Which of 9 crystals of two elements attains a density of 8.44 g/cm³, within a tolerance of 0.30 g/cm³? Candidates are calculated in turn, at the PBE level in VASP 6.6.1. The following table lists the known mean atomic mass of all candidates.

| candidate | structure | mean atomic mass (u) |
|---|---|---|
| Sn2F | P6_3/mmc | 85.5 |
| NaI | CsCl type | 74.9 |
| Bi3F2 | P-3m1 | 133.0 |
| KRh3 | Cu3Au type | 87.0 |
| BN | I4_1md | 12.4 |
| Zr2Si | antifluorite | 70.2 |
| Si6N | Pm-3m | 26.1 |
| Li3S2 | P1 | 17.0 |
| Y3N | I4/mmm | 70.2 |

Earlier results for crystals of two elements show that those with a higher mean atomic mass mostly have a higher density, and this guides the choice of candidate.

First in line is Sn2F, with a calculated density of 6.51 g/cm³. The value lies below the target, and Bi3F2, whose mean atomic mass of 133.0 u is higher, is tried next. The result is 9.01 g/cm³. To lower the result, a candidate with a lower mean atomic mass is needed, and KRh3 (87.0 u) is calculated next, giving 8.43 g/cm³. The target of 8.44 g/cm³ is matched to within the tolerance, and the search among the crystals stops here.